Tuning the mean nearest-neighbour distance of GaN (wurtzite) through the biaxial strain in the (11-20) plane

The aim of this part of the work was to locate the biaxial strain in the (11-20) plane for which the mean nearest-neighbour distance of GaN (wurtzite) equals 1.9389 Å within a tolerance of 0.0020 Å. The calculations were carried out with PBEsol in Quantum ESPRESSO. Since runs are possible only at -1.2, 0, +1.2 and +2.4 %, the answer is restricted to these values.

We began at 0 %, where the calculation yields 1.9458 Å.

It is known that stretching a crystal usually moves its atoms apart. As the current result was too high, this pointed to −1.2 % as the next setting, and the run there gave 1.9336 Å. Between the neighbouring settings −1.2 % and 0 % the result passes the target of 1.9389 Å, yet neither setting gives a value within the tolerance, so the search concluded without a match. The nearer result belongs to −1.2 % (1.9336 Å), and interpolating linearly suggests the target would be met at about −0.7 %.